At what pressure does Si2Ge (Cm) have a lattice parameter a of 14.29 Å, within 0.02 Å? This is determined by calculation, using PBE in GPAW 26.7.0. The settings that can be calculated are 0, 2, 4 and 6 GPa. Values in between cannot be run.

The first run, at 0 GPa, gives 14.61 Å. The result stands too high, and pressure usually shortens the lattice parameters. On that basis 4 GPa is chosen next and gives 14.40 Å.

A straight line through the last two runs reaches the target at about 6.1 GPa. The nearest available setting is 6 GPa, which gives 14.30 Å. That is close enough to the target, and the search stops at this point.

The runs described above are listed below in the order in which they were carried out.

| pressure (GPa) | a (Å) |
|---|---|
| 0 | 14.61 |
| 4 | 14.40 |
| 6 | 14.30 |